### A screen of crystals of three elements for a chosen band gap

Using GPAW with GLLB-SC, we calculate the band gap of 9 crystals of three elements one at a time, until one reaches 3.755 eV within 0.200 eV. The structures had been relaxed beforehand with r2SCAN.

The candidates and their known mean atomic masses are as follows.

| candidate | mean atomic mass (u) |
|---|---|
| Mg2TeSe (P3m1) | 63.8 |
| HfTiO4 (Cm) | 48.4 |
| NaCO2 (P2_1/c) | 16.7 |
| SiGeO4 (Imm2) | 27.5 |
| Ge2SnSe3 (Cm) | 83.5 |
| ZnIn2Se4 (I-4) | 87.3 |
| BaCd2P2 (P-3m1) | 84.8 |
| GaInO3 (R3c) | 46.5 |
| MgZn2Se3 (P3m1) | 65.3 |

For crystals of three elements, earlier results mostly pair a higher mean atomic mass with a smaller band gap. Candidates are picked with this in mind.

1. The first candidate is NaCO2, with a band gap of 5.676 eV.
2. Above target, so we choose a higher mean atomic mass. GaInO3 (46.5 u) gives 3.688 eV.

With this result, the crystal that was looked for is found after two runs.